For AlAs (zinc blende), which strain along [111] under uniaxial stress brings the phonon-limited hole mobility at 300 K along the stress to 582 cm²/(V s), within 20 cm²/(V s)? Each trial is a PBEsol calculation in Quantum ESPRESSO. The mobility also draws on other calculations: HSE06 bands from VASP, and GGA electron–phonon couplings from Quantum ESPRESSO. The available settings are -1, -0.5, 0, +0.5 and +1 %. There are no runs at any other setting.

The first calculation, at 0 %, yields 188 cm²/(V s). Too low, and one run alone gives no direction. At +0.5 % the result is 120 cm²/(V s).

That step went the wrong way, so next is -0.5 %, on the other side. It gives 378 cm²/(V s). A linear estimate from the last two runs gives about -1.29 %. The closest available setting is -1 %, and it gives 568 cm²/(V s). That meets the target of 582 cm²/(V s) within the tolerance, which ends the search.